Which of the crystals that contain germanium has the target shear modulus?

Which of 11 crystals that contain germanium has a shear modulus of 15.74 GPa, within 2.00 GPa? We calculate the shear modulus one candidate at a time with PBE in CP2K 2026.2. For each candidate, the volume per atom from earlier calculations is as follows.

```
candidate	volume per atom (Å³)
SrScGeH (P-6m2)	21.5
LuCo2SiGe (I4mm)	14.8
HfRu2Ge (P4/mmm)	15.6
SiGePb2 (R3m)	32.0
SiGe (Pmna)	22.1
ZnGeN2 (R3m)	12.1
Ni3PtSiGe3 (Pm)	14.3
Ge3C (P-4m2)	17.8
CdGeAs2 (I-42d)	26.5
Ge3Sn2Pb3 (P3m1)	34.5
Rh3Ge (Cu3Au type)	14.4
```

Past results for crystals that contain germanium point the way: a larger volume per atom has mostly come with a lower shear modulus, and the choice follows from that. To start, we calculate LuCo2SiGe and get 82.48 GPa. Being too high, this points towards a larger volume per atom. The candidate SiGePb2, with a volume per atom of 32.0 Å³, gives 22.62 GPa. The linear estimate from the last two results is a volume per atom of about 34.0 Å³. We take Ge3Sn2Pb3, at 34.5 Å³ the nearest one left, and get 15.13 GPa. So this is the one, and no further candidates need checking.